Finding a crystal of a chosen interlayer binding energy among sheets that contain sulfur

A search is made among 13 sheets that contain sulfur for an interlayer binding energy of 0.3728 J/m², within 0.0090 J/m². One candidate at a time is calculated, with PBE+D3(BJ) in VASP. The candidates and their layer spacing, taken from earlier calculations:

```json
[
  {"candidate": "GaInS2", "form": "parallel, S over In", "layer spacing (Å)": 7.903},
  {"candidate": "MoS2", "form": "turned 180°, S over a hollow", "layer spacing (Å)": 6.086},
  {"candidate": "GaSbSe2S", "form": "turned 180°, Se over Sb", "layer spacing (Å)": 9.193},
  {"candidate": "SiSeS", "form": "parallel, Se over S", "layer spacing (Å)": 6.499},
  {"candidate": "SnSeS", "form": "turned 180°, S over Se", "layer spacing (Å)": 6.779},
  {"candidate": "SiSnCS", "form": "turned 180°, Sn over Sn", "layer spacing (Å)": 7.076},
  {"candidate": "TiSeS", "form": "parallel, Se over Ti", "layer spacing (Å)": 6.001},
  {"candidate": "ZrSeS", "form": "turned 180°, S over Zr", "layer spacing (Å)": 5.997},
  {"candidate": "GaInSeS", "form": "parallel, Se over a hollow", "layer spacing (Å)": 8.041},
  {"candidate": "VS2", "form": "turned 180°, S over S", "layer spacing (Å)": 6.313},
  {"candidate": "NbSO", "form": "turned 180°, O over Nb", "layer spacing (Å)": 5.463},
  {"candidate": "GeSeS", "form": "parallel, S over Se", "layer spacing (Å)": 6.560},
  {"candidate": "PtSeS", "form": "parallel, S over Pt", "layer spacing (Å)": 5.467}
]
```

Previous results for sheets that contain sulfur indicate that a larger layer spacing mostly comes with a lower interlayer binding energy. Candidates were chosen with this in mind.

First candidate: GaSbSe2S. Result: 0.3442 J/m².

Too low. Next comes GaInSeS, whose layer spacing is smaller (8.041 Å). Result: 0.2947 J/m².

Contrary to the rule of thumb, the value for GaInSeS lies further from the target. Evidently more than the layer spacing matters. The search proceeds. To bring the result up, SiSnCS is calculated next, with a smaller layer spacing of 7.076 Å. It gives 0.3598 J/m².

A straight line through the last two results puts the target at a layer spacing of about 6.883 Å. Of those left, SnSeS comes nearest (6.779 Å) and gives 0.1913 J/m².

The result for SnSeS moved away from the target, against the rule of thumb. So the layer spacing is not all that counts. The search continues. To bring the result up, NbSO is calculated next, with a smaller layer spacing of 5.463 Å. It gives 0.4570 J/m².

A straight line through the last two points meets the target at a layer spacing of about 5.880 Å. ZrSeS is taken as nearest, at 5.997 Å, and gives 0.3777 J/m².

This crystal meets the target. The search was completed in six runs.